Question: at which strain along [010] under uniaxial stress does the density of WMoSe4 (Pmmn) reach 8.56 g/cm³, within 0.01 g/cm³? Calculations with GFN1-xTB in tblite answer it. Runs are possible only at -1, -0.5, 0, +0.5 and +1 %.

We start at +0.5 % and get 8.49 g/cm³. With the value too low, the search turns to -0.5 %, because stretching a crystal usually lowers its density. The run gives 8.57 g/cm³. The result is close enough to the target of 8.56 g/cm³. The search stops here.